Problem: which of 11 point defects in crystals that contain tungsten has a change in volume per atom of 1.7 % within 0.2 %? The change in volume per atom is calculated one candidate at a time with PBE+D3(BJ) in GPAW. Known distance to the site's neighbours of the candidates (earlier calculations):

| candidate | crystal structure | defect | mean distance to neighbours (Å) |
|---|---|---|---|
| TaW3Se8 | Pmm2 | 6.25% Bi | 2.97 |
| TiWTe2S2 | P-6m2 | 12.5% Cl | 2.42 |
| NbWS4 | P-6m2 | 25% Sc | 2.50 |
| W4Se3S5 | Pm | 25% In | 2.64 |
| WMoSe3S | P3m1 | 25% Bi | 2.83 |
| W3MoS8 | P-6m2 | 16.7% Ta | 2.44 |
| W2TeSe3 | P3m1 | Bi-doped, cell of 24 atoms | 2.77 |
| WMoSe4 | P-6m2 | I-doped, cell of 24 atoms | 2.77 |
| W2Se3S | P3m1 | 16.7% Br | 2.71 |
| NbWTe2Se2 | P-6m2 | Sb-doped, cell of 24 atoms | 2.95 |
| W3MoSe4S4 | P-6m2 | P-doped, cell of 36 atoms | 2.41 |

Earlier results for point defects in crystals that contain tungsten show that those with a larger distance to the site's neighbours mostly have a larger change in volume per atom. This guides the choice of the next candidate. W3MoS8 with 16.7% Ta is calculated first. Its change in volume per atom is 0.9 %. Since the value lies below the target, NbWS4 with 25% Sc is chosen for its larger distance to the site's neighbours of 2.50 Å. It yields 1.6 %. This is the crystal sought. The search is complete after two runs.